At which biaxial strain in the (110) plane does the volume per atom of ZnO (rock salt) come to 9.91 Å³, within 0.02 Å³? This was determined from PBE calculations in CP2K 2026.2. Calculations can be carried out at -3, -2, -1 and 0 % only.

A first calculation was made at −2 %, giving 10.01 Å³. The value so far is too high. Since stretching a crystal usually gives it more volume, the next run uses −3 %, which gives 9.91 Å³. That lies within the tolerance, and no further runs were needed.